### Finding the share of C replaced by N that gives SiC (P6_3mc) a chosen lattice parameter c

We want the lattice parameter c of SiC (P6_3mc) to come to 9.92 Å, within 0.01 Å, and ask which share of C replaced by N achieves this. The answer comes from r2SCAN calculations in the unnamed code. The choice is restricted to 0, 2.78, 6.25 and 25 %, since these are the only settings at which a run can be made.

At 0 %, the starting point, the result is 10.08 Å. An extreme setting was used first, and it produced a value above what we want. The search can only go one way from there. The next run, with 6.25 %, gives 10.05 Å. Right direction, not far enough. At 25 %, one step further, the result is 9.92 Å. This meets the tolerance, and no further runs are needed.